## Controlling the band gap of GaInN2 (Pmn2_1) by strain along [010] under uniaxial stress

Calculations with PBE in ABINIT 10.8.3 serve to find the strain along [010] under uniaxial stress that brings the band gap of GaInN2 (Pmn2_1) to 0.415 eV, to within 0.008 eV. Calculations are available only at -2, -1, 0, +1 and +2 %, so the answer must be chosen from these settings.

Starting at +1 % gives 0.308 eV. With the value below the target and no slope available from one run, a second run is made at 0 %, giving 0.349 eV. A linear estimate from the last two results puts the target at about -1.6 %, so the run is made at -2 %, the closest setting available, and gives 0.421 eV. This agrees with the target of 0.415 eV within the tolerance, so the search ends after three runs.

The table below lists all runs described above, in the order in which they were performed.

```
strain (%)  band gap (eV)
1                   0.308
0                   0.349
-2                  0.421
```